Sought: the biaxial strain in the (001) plane that gives AlSb (zinc blende) a minimum direct gap of 1.77 eV, within 0.02 eV. All runs were made with r2SCAN in GPAW 26.7.0. No settings other than 0, +1, +2 and +3 % were considered in the calculations.

The value obtained in the first run, at 0 %, is 2.07 eV.

A value that was too high was obtained in the first run, which used one of the two extreme settings. The remaining candidates all lay on one side, and +2 % was taken next. The result was 1.76 eV. With 1.76 eV at +2 %, the target is reached. The search required two runs.